### Density of AlInAsP (Pmm2) as a function of pressure

We want the pressure that brings the density of AlInAsP (Pmm2) to 4.175 g/cm³. A deviation of up to 0.005 g/cm³ is accepted. The runs use PBE, in Quantum ESPRESSO. Bear in mind that the runs are limited to 0, 0.5, 1 and 1.5 GPa.

At 1.5 GPa, the starting point, the value is 4.235 g/cm³. The current value is too high. It is known that pressure raises the density. This points towards 1 GPa, which gives 4.205 g/cm³. On a straight line through the last two results, the target lies at about 0.50 GPa. At 0.5 GPa, the nearest available setting, we get 4.174 g/cm³. That is close enough to 4.175 g/cm³. The search stops after three runs.